### The minimum direct gap of crystals of space group I-42d compared with a target value

Sought: a crystal among 9 crystals of space group I-42d whose minimum direct gap is 2.22 eV, within 0.07 eV. The minimum direct gap is obtained with r2SCAN+SOC in the unnamed code, for one candidate at a time. The formation energy of each candidate, known from earlier calculations, is listed in the following table.

<table>
<tr><th>candidate</th><th>formation energy (eV/atom)</th></tr>
<tr><td>ScCuTe2</td><td>−0.75</td></tr>
<tr><td>GaCuS2</td><td>−0.73</td></tr>
<tr><td>GaAuS2</td><td>−0.45</td></tr>
<tr><td>AgBSe2</td><td>−0.13</td></tr>
<tr><td>LiGaS2</td><td>−1.21</td></tr>
<tr><td>ScAgSe2</td><td>−1.15</td></tr>
<tr><td>InAgSe2</td><td>−0.54</td></tr>
<tr><td>ScCuSe2</td><td>−1.14</td></tr>
<tr><td>ZnBeTe2</td><td>−0.50</td></tr>
</table>

A trend known from earlier results for crystals of space group I-42d was used: a higher formation energy mostly goes with a smaller minimum direct gap.

The search begins with GaAuS2, which gives 0.23 eV. A crystal with a lower formation energy is required, as the last value is too low. ScAgSe2, whose formation energy is −1.15 eV/atom, yields 2.22 eV. ScAgSe2 gives 2.22 eV and thus meets the target of 2.22 eV, after two runs in total.